This section finds the biaxial strain in the (10-10) plane at which GaN (wurtzite) has a phonon-limited electron mobility at 300 K in the strained plane of 1869 cm²/(V s), within 30 cm²/(V s). The runs use r2SCAN in VASP. The mobility also draws on other calculations: HSE06 bands from VASP, and GGA electron–phonon couplings from Quantum ESPRESSO. Values can be obtained at -2, -1, 0, +1 and +2 %, but not in between.

The first run, at 0 %, gives 1723 cm²/(V s). This is below the target. A second run, at -1 %, is needed to find the direction. It gives 1611 cm²/(V s). A straight line through the last two points crosses the target at about +1.3 %. The run at +1 %, the nearest setting, gives 1869 cm²/(V s). This lies close enough to the target of 1869 cm²/(V s). The search stops after three runs.